At which isotropic strain does the volume per atom of MoTe2 (2H-MoS2 type) reach 23.8 Å³? We allow a tolerance of 0.1 Å³ and find the answer with r2SCAN+rVV10 calculations in the unnamed plane-wave code. Only the following settings are open to us for calculations: -2.54, -1.26, -0.62 and 0 %. Any answer must come from one of these.

As a starting point we choose 0 %, and the calculation gives 25.7 Å³.

Let us use what we know from physics. The current value is too high, and a stretched lattice has more volume per atom. That points us toward −1.26 %, and the calculation gives 24.7 Å³.

The last two runs define a straight line, and that line reaches the target near −2.39 %. The closest setting on offer is −2.54 %. It gives 23.8 Å³.

This is close enough to the target of 23.8 Å³, so the search ends after three runs.